## Search among crystals that contain aluminium for a target shear modulus

This memo sets out a search among 14 crystals that contain aluminium for a shear modulus of 37.2 GPa within 4.0 GPa, calculating one candidate at a time with PBEsol in VASP 6.6.1. For each candidate, the formation energy from previous calculations is tabulated below.

```json
[
  {"candidate": "ScHfAl", "structure": "P4/nmm", "formation energy (eV/atom)": -0.1926},
  {"candidate": "Y2ScAlN4", "structure": "Cmmm", "formation energy (eV/atom)": -1.5513},
  {"candidate": "TiAlAgIr", "structure": "F-43m", "formation energy (eV/atom)": -0.5148},
  {"candidate": "Al2BSbAs2", "structure": "Imm2", "formation energy (eV/atom)": -0.0936},
  {"candidate": "TaAlPb2O6", "structure": "P4/mmm", "formation energy (eV/atom)": -2.3056},
  {"candidate": "Na2AlCoO4", "structure": "C2/m", "formation energy (eV/atom)": -2.0078},
  {"candidate": "AlCu2Ag2", "structure": "I4mm", "formation energy (eV/atom)": -0.0619},
  {"candidate": "NbAlNiRu", "structure": "P4mm", "formation energy (eV/atom)": -0.4156},
  {"candidate": "TiAl2Ag", "structure": "I-4m2", "formation energy (eV/atom)": -0.1877},
  {"candidate": "MgTiAl2N4", "structure": "P-6m2", "formation energy (eV/atom)": -1.2039},
  {"candidate": "Al4Pt", "structure": "I4/mmm", "formation energy (eV/atom)": -0.3825},
  {"candidate": "TaAlMoC", "structure": "P-6m2", "formation energy (eV/atom)": -0.3901},
  {"candidate": "Al2CuPt", "structure": "P4/mmm", "formation energy (eV/atom)": -0.6169},
  {"candidate": "Al3GaInSb5", "structure": "R3m", "formation energy (eV/atom)": -0.0902}
]
```

In crystals that contain aluminium, earlier calculations show the shear modulus tending to be lower when the formation energy is higher. Candidates are chosen with this in mind.

The first candidate is TiAl2Ag, with a shear modulus of 53.6 GPa. The value exceeds the target. We therefore moved to AlCu2Ag2, whose formation energy is higher at −0.0619 eV/atom, and obtained 38.1 GPa. That matches the target of 37.2 GPa, so this is the crystal being looked for.